Among 9 crystals that contain zinc, the aim is to find a crystal with an effective electron mass of 0.185 mₑ, within 0.010 mₑ. Each candidate is calculated in turn, using LDA in GPAW.

Earlier calculations already provide the band gap for every candidate, and these values are collected in the following table.

```
candidate    structure  band gap (eV)
Zn8SeS7           P3m1           1.62
ZnAl2Te4           I-4           1.46
MgZnO2            R-3m           2.89
Zn2SiGeP4          I-4           0.97
ZnCdSi2As4         I-4           0.89
CsZnBAsPO8          P1           4.06
Na4Mg3ZnAs4      I-42m           0.89
ZnCdSeS            R3m           1.06
ZnAlGaS4           I-4           2.79
```

For crystals that contain zinc, a larger band gap has mostly been found together with a larger effective electron mass in earlier results. The search uses this to decide which candidate to calculate next.

Beginning with ZnCdSi2As4, the workflow obtains an effective electron mass of 0.071 mₑ.

The result falls short of the target, so the search moves to Zn8SeS7, whose band gap of 1.62 eV is larger. It gives 0.160 mₑ.

This is too low, so the next candidate should have a larger band gap. The choice is ZnAlGaS4, whose band gap is 2.79 eV, and it gives 0.263 mₑ.

After three runs, the workflow stops without a crystal that meets the target of 0.185 mₑ. The results and the search rule both point to a band gap between 1.62 eV and 2.79 eV, but no candidate left untried lies there. Of the crystals computed, Zn8SeS7 came nearest, with 0.160 mₑ.